**Looking through crystals of space group Cm that contain sulfur for a given Debye temperature**

The aim is to find, among 12 crystals of space group Cm that contain sulfur, a crystal whose Debye temperature is 206 K within 4 K. We calculate one candidate after another, using PBEsol in VASP.

For each candidate, the mean nearest-neighbour distance is available from previous calculations and is listed below.

| candidate | mean nearest-neighbour distance (Å) |
|---|---|
| Y2Tl2TeS3 | 2.8746 |
| Cd4TeSeS2 | 2.5837 |
| Na2CdSnSe3S | 2.5557 |
| Be6TeS5 | 2.1166 |
| Mg2TeS | 2.5310 |
| Na2ZnSnSe3S | 2.5452 |
| Mg2Zn4Te3S3 | 2.4345 |
| Ga4Te2SeS3 | 2.3634 |
| Ga4Te2Se3S | 2.4094 |
| Cd4TeS3 | 2.5643 |
| Na2HgSnSe3S | 2.6124 |
| Li2HgSiTe3S | 2.4207 |

Previous results for crystals of space group Cm that contain sulfur point to a simple trend, in which those with a larger mean nearest-neighbour distance mostly have a lower Debye temperature. The choice of candidates follows this trend.

1. Starting with Cd4TeS3, we get 194 K.
2. The result is below the target, so we pick a crystal with a smaller mean nearest-neighbour distance. Na2CdSnSe3S, at 2.5557 Å, gives 121 K.
3. The rule of thumb fails for Na2CdSnSe3S, whose result lies further from the target. So the mean nearest-neighbour distance is not all that counts. We continue. To bring the result up, we choose Li2HgSiTe3S, whose mean nearest-neighbour distance is smaller at 2.4207 Å. The calculation gives 171 K.
4. Drawing a straight line through the last two points, we expect the target at a mean nearest-neighbour distance of roughly 2.3262 Å. Ga4Te2SeS3, with 2.3634 Å, is nearest among those left. Its result is 227 K.
5. Going by a linear estimate through the last two results, the target lies at a mean nearest-neighbour distance near 2.3849 Å. Among the remaining crystals, Ga4Te2Se3S is closest with 2.4094 Å, and it gives 205 K.

So this is the crystal in question, and no further candidates need to be checked.